## Finding the thickness of a film with (100) faces that gives SrSnP (P4/nmm) a chosen mean nearest-neighbour distance

The goal is to find the thickness of a film with (100) faces that gives SrSnP (P4/nmm) a mean nearest-neighbour distance of 2.6401 Å, within 0.0020 Å. Calculations with SevenNet-l3i5 in SevenNet are used for this. Results can be computed for 4.3, 6.5, 8.6 and 10.8 Å, but not for any other setting.

The first run, at 4.3 Å, gives 2.6055 Å. The first result, taken at the outermost setting, was under the target. The search can only move one way from there, so 8.6 Å followed, giving 2.6401 Å. This result is within the tolerance of the target. The search ends here.